Among 12 crystals of space group P-43m, the one sought has a volume per atom of 21.072 Å³, allowing 0.700 Å³. Its volume per atom is obtained candidate by candidate with PBE in VASP. Below, the candidates appear with their mean atomic mass, which is known in advance.

```
candidate   mean atomic mass (u)
GaSb3N4                     61.4
Ga4Sb3As                    89.9
Ga3InP4                     56.0
Cd4Cu4AsP3                  72.6
SrLi3AlTe4                  71.8
Zn4Te3Se                    90.4
Cu4SnAs4                    74.7
Mg4TiN4                     22.3
K4SnS4                      44.8
Sn3C5                       52.0
Al3GaP4                     34.3
CdHg3Te4                   153.1
```

Within crystals of space group P-43m, earlier results link a higher mean atomic mass to a larger volume per atom in most cases, which guides the choice of candidates. The first candidate is Cd4Cu4AsP3, with a volume per atom of 18.803 Å³. The value is below the target. A candidate with a higher mean atomic mass, Ga4Sb3As at 89.9 u, gives 28.402 Å³. A straight line through the last two results puts the target at a mean atomic mass of about 76.7 u. Of the remaining candidates, Cu4SnAs4 comes nearest (74.7 u) and gives 21.391 Å³. That value meets the target of 21.072 Å³, so this crystal is the one looked for.